Which of these 8 crystals that contain strontium reaches a formation energy of -0.405 eV/atom, to within 0.080 eV/atom? To find out, we run MACE-MPA-0 calculations in MACE 0.3.16, one crystal after another.

For reference, the candidates and their volumes per atom from earlier calculations are:

| candidate | structure | volume per atom (Å³) |
|---|---|---|
| Sr2RuSnO6 | P4/mbm | 13.1 |
| SrSnO3 | P6_3mc | 17.3 |
| SrFe2As2 | I4/mmm | 18.0 |
| SrGe4 | I4/mmm | 23.3 |
| SrGa2O4 | Cc | 15.1 |
| BaSrHfTiO6 | Cm | 13.6 |
| SrPbP | P-6m2 | 29.6 |
| SrAlSn | P6_3/mmc | 28.7 |

For crystals that contain strontium, earlier calculations suggest that volume per atom and formation energy tend to rise together. The choice of the next candidate follows this trend.

1. Our first calculation is for SrSnO3, with a result of -2.165 eV/atom.
2. The result is below the target. Next is SrAlSn, whose volume per atom is larger at 28.7 Å³, and it comes out at -0.449 eV/atom.

That meets the target: SrAlSn gives -0.449 eV/atom. The search took two runs.